Selecting a crystal by ionisation energy from among films with (10-10) faces

The aim is to find, among 10 films with (10-10) faces, one with an ionisation energy of 5.25 eV within 0.06 eV. Candidates are calculated one by one using PBE in VASP 6.6.1. For reference, the table below lists the band gap of every candidate, taken from earlier calculations.

<table>
<tr><th>candidate</th><th>crystal structure</th><th>film</th><th>band gap (eV)</th></tr>
<tr><td>Zn4S3O(10-10)</td><td>–</td><td>13 Å, O at the surface</td><td>1.6</td></tr>
<tr><td>AgHF2(10-10)</td><td>R-3m</td><td>7.8 Å</td><td>0.7</td></tr>
<tr><td>ZnTe(10-10)</td><td>–</td><td>11 Å, Te at the surface</td><td>1.6</td></tr>
<tr><td>Na2LiF3(10-10)</td><td>P-3m1</td><td>5.5 Å</td><td>5.7</td></tr>
<tr><td>AlN(10-10)</td><td>P6_3/mmc</td><td>5.7 Å</td><td>1.8</td></tr>
<tr><td>GaSb(10-10)</td><td>wurtzite</td><td>7.6 Å</td><td>0.5</td></tr>
<tr><td>CdTe(10-10)</td><td>wurtzite</td><td>12.1 Å</td><td>1.2</td></tr>
<tr><td>Si5PbC6(10-10)</td><td>P31m</td><td>9.6 Å</td><td>1.5</td></tr>
<tr><td>BP(10-10)</td><td>wurtzite</td><td>11.1 Å</td><td>0.6</td></tr>
<tr><td>CdSn2Te3(10-10)</td><td>P-3m1</td><td>7.8 Å</td><td>0.5</td></tr>
</table>

Earlier results for films with (10-10) faces show that those with a larger band gap mostly have a higher ionisation energy, and this guides the choice of the next candidate.

We begin with BP(10-10), which gives 5.02 eV. Since the value is too low, CdTe(10-10) is tried next because of its larger band gap of 1.2 eV. Its result is 5.31 eV. This crystal meets the target of 5.25 eV, which concludes the search after two runs.